Here I determine the share of Sn replaced by Pb at which CsSnI3 (cubic perovskite) reaches a band gap of 0.744 eV, within 0.060 eV, by calculation with SCAN in VASP 6.6.1. I did not relax the structures again, as this had been done beforehand with r2SCAN. For the calculations, I am limited to 0, 33.3, 66.7 and 100 %.

Starting at 100 %, I get 1.594 eV.

Starting from the extreme setting gave a value that is too high, so I move inward to 66.7 %. The result is 1.164 eV.

A straight line through the last two runs reaches the target at about 34 %. The nearest available setting is 33.3 %, which gives 0.770 eV.

That is close enough to the target of 0.744 eV, and I stop.

The table below lists every run I made, in the order I made them.

| share replaced (%) | band gap (eV) |
|---|---|
| 100 | 1.594 |
| 66.7 | 1.164 |
| 33.3 | 0.770 |